**Setting the c-axis lattice thermal conductivity at 300 K of LaClO (P4/nmm) by varying the pressure**

Our question concerns LaClO (P4/nmm): which pressure yields a c-axis lattice thermal conductivity at 300 K of 3.3 W/(m K) within 0.1 W/(m K)? We proceed by running PET-MAD-S 1.6 calculations in UPET 0.3.1. Since calculations could be done at 0, 1.5, 3 and 4.5 GPa only, the question must be answered among these values.

The search opens with a run at 0 GPa, which gives 1.9 W/(m K). Starting from the end of the range gave a value that was too low. That leaves settings on one side only. With 1.5 GPa the result is 2.6 W/(m K). Fitting a straight line to the last two runs puts the target at about 3.0 GPa. We take 3 GPa, as close as we can get, and find 3.3 W/(m K). That is close enough to 3.3 W/(m K), and the search stops after three runs.